Finding the biaxial strain in the (0001) plane that gives Si3N4 (P31c) a chosen minimum direct gap

The question is this. At what biaxial strain in the (0001) plane does the minimum direct gap of Si3N4 (P31c) reach 4.843 eV, within 0.020 eV? We answer it with PBE calculations in Quantum ESPRESSO 7.5. We can only run the calculations at -1, -0.5, 0, +0.5 and +1 %.

The first run is at 0 %. It gives 4.745 eV. That is too low. One run cannot show which way to go, so we try a second setting, at −1 %. It gives 4.935 eV. A straight line through the last two runs reaches the target at about −0.52 %. The nearest setting available is −0.5 %. It gives 4.846 eV. That is close enough to 4.843 eV. The search stops after three runs.